We want to know at which biaxial strain in the (100) plane the strain normal to the plane of Mg2ZnO3 (I4/mmm) reaches 0.3 %, within 0.1 %. We answer this with LDA calculations in CP2K 2026.2. Runs are available at -1, -0.5, +0.5 and +1 % and at no other settings.

The search opens with a run at −1 %, which gives 0.6 %. The value obtained so far is too high. Since a crystal that is stretched in a plane usually gets thinner across it, the next run uses +0.5 %, which gives −0.3 %. From the last two results, a linear estimate places the target at roughly −0.50 %. The run at −0.5 %, the nearest available setting, yields 0.3 %. That is within the tolerance, and the search stops here, after three runs in total.

The table below lists every run described above, in the order in which it was made.

| strain (%) | normal strain (%) |
|---|---|
| −1 | 0.6 |
| 0.5 | −0.3 |
| −0.5 | 0.3 |